Search for the strain along [001] under uniaxial stress that yields a specified mean nearest-neighbour distance in Nb6CoCu (Pm-3)

The question addressed here is which strain along [001] under uniaxial stress yields a mean nearest-neighbour distance of 2.552 Å for Nb6CoCu (Pm-3), within 0.001 Å. It is answered by PBEsol calculations in VASP 6.6.1. Runs are possible at -1.6, -0.8, 0, +0.8 and +1.6 % only, and no other settings were considered.

The first calculation, at 0 %, gives 2.566 Å. The last value was found to be too high. This points to the side of -1.6 %, because stretching a crystal usually moves its atoms apart, and a value of 2.552 Å was obtained with that setting. The result therefore agrees with the target of 2.552 Å within the tolerance, so no further runs were made. In total, two runs were required.